Runs with r2SCAN in VASP search for the pressure that brings the mean nearest-neighbour distance of SnPb3S4 (Cmmm) to 2.884 Å, within 0.004 Å. The available settings are 0, 2, 4 and 6 GPa, and nothing in between can be run.

At 0 GPa, the first result is 2.944 Å.

The value so far is too high. Since pressure usually brings the atoms closer together, the next setting is 4 GPa. It gives 2.884 Å. That is within the tolerance of the target, so the search ends.